This search looks among 11 crystals that contain cadmium for a band gap of 0.912 eV within 0.100 eV. Candidates are taken one by one, and each is calculated with r2SCAN0 in VASP 6.6.1. Before these calculations, all structures were relaxed with a different method, PBEsol. The following table lists the candidates together with their known mean atomic mass.

| candidate | mean atomic mass (u) |
|---|---|
| Zn2Cd2TeSe2S (P3) | 84 |
| CdHg4Te5 (R3m) | 155 |
| BaCdF4 (R-3m) | 54 |
| CdSe (wurtzite) | 96 |
| K2ZnCdP2 (P-6m2) | 53 |
| K2ZnCdSb2 (P-6m2) | 83 |
| MgZn2CdO4 (Amm2) | 41 |
| CdHg4Se5 (R3m) | 131 |
| ZnCd3Te4 (P-43m) | 114 |
| CdHg4S5 (R3m) | 108 |
| MgCdO2 (P-4m2) | 42 |

We can use a trend from earlier results for crystals that contain cadmium: those with a higher mean atomic mass mostly show a smaller band gap.

We start with K2ZnCdSb2, which gives 1.629 eV. The value is too high. CdSe, whose mean atomic mass is higher at 96 u, comes next and gives 2.617 eV. The result for CdSe moved away from the target, against the rule of thumb, so the mean atomic mass is not the only factor. We continue the search. Since the result is above the target, the next candidate should have a higher mean atomic mass. We choose CdHg4Se5 (131 u), which gives 0.932 eV. With this result inside the tolerance, the search stops here, after three runs.